**Setting the density of HgTe (zinc blende) by adjusting the share of Te replaced by S**

The density of HgTe (zinc blende) should come to 7.44 g/cm³, within 0.01 g/cm³. Runs with PET-OMat-S+D3(BJ) in UPET search for the share of Te replaced by S that gives it. Runs are possible only at 0, 25, 50, 75 and 100 %.

The search starts at 0 %, which gives 7.75 g/cm³.

Because the first run already sits at the end of the available range and its result is too high, the search continues on the one remaining side with 50 %, which yields 7.66 g/cm³.

Right direction, not far enough. Next is 75 %, which gives 7.57 g/cm³.

Still short of the target, the search goes further to 100 %: 7.45 g/cm³.

This is within tolerance of the target, so the search ends.